Task: find the pressure at which the density of LiMg (CsCl type) reaches 1.379 g/cm³, within 0.010 g/cm³. Each trial is a PET-OMAD-S calculation in UPET 0.3.1. You may choose from 0, 1.5, 3 and 6 GPa, and no other settings are possible.

At 0 GPa, the first run gives 1.310 g/cm³. So far the result is too low, and it is known that pressure raises the density. The search therefore continues with 1.5 GPa and obtains 1.383 g/cm³. This result lies within the tolerance, and the search ends here. Between the runs, an interpolation puts the exact value of 1.379 g/cm³ at about 1.42 GPa.